Tuning the density of Cd2AsCl (R3m) by biaxial strain in the (0001) plane

At which biaxial strain in the (0001) plane does the density of Cd2AsCl (R3m) reach 4.834 g/cm³, within 0.006 g/cm³? Calculations with PBEsol in GPAW answer this. The data set covers 0, +0.8, +1.6 and +2.4 % and no other settings.

The search begins at +2.4 %, with a result of 4.748 g/cm³. The current value is too low. The next setting is +0.8 %, because stretching a crystal usually lowers its density. The result is 4.830 g/cm³. This is within the tolerance. The search ends here.